For TiO2 (P4_2/mnm), the task is to find the strain along [110] under uniaxial stress at which the maximum zone-centre phonon frequency without LO shift equals 779 cm⁻¹ to within 2 cm⁻¹. The runs below are PBEsol calculations done in VASP. The set of allowed settings is limited to 0, +1.5, +3 and +4.5 %.

The first run, at 0 %, gives 794 cm⁻¹. The first run was made at an extreme setting, and the result was above the target. This leaves settings on one side only. We therefore try +3 % next and obtain 770 cm⁻¹. Following a straight line through the last two points, the target should lie near +1.9 %. So the next run is at +1.5 %, the closest setting, and gives 780 cm⁻¹. With this result close enough to 779 cm⁻¹, the search ends after three runs.

The following table shows each of the runs described above, in chronological order.

\begin{tabular}{lr}
\hline
strain (\%) & max. phonon at Γ, no LO shift (cm⁻¹) \\
\hline
0 & 794 \\
3 & 770 \\
1.5 & 780 \\
\hline
\end{tabular}